### Which strain along [11-20] under uniaxial stress gives Mg4ZnCdO6 (P-3m1) the volume per atom we want

I search for the strain along [11-20] under uniaxial stress that gives Mg4ZnCdO6 (P-3m1) a volume per atom of 10.12 Å³, within 0.01 Å³. The runs use PBEsol in VASP 6.6.1. The available runs cover -2, -1, 0, +1 and +2 %, with nothing in between.

At 0 %, the first run comes out at 10.01 Å³. So far the value comes out too low. I choose +1 % next because stretching a crystal usually gives it more volume, and it gives 10.06 Å³. A straight line through the last two results points to about +2.2 %. I run +2 %, the closest setting available, and it gives 10.12 Å³. This meets the target 10.12 Å³ within the tolerance, so no further runs are needed.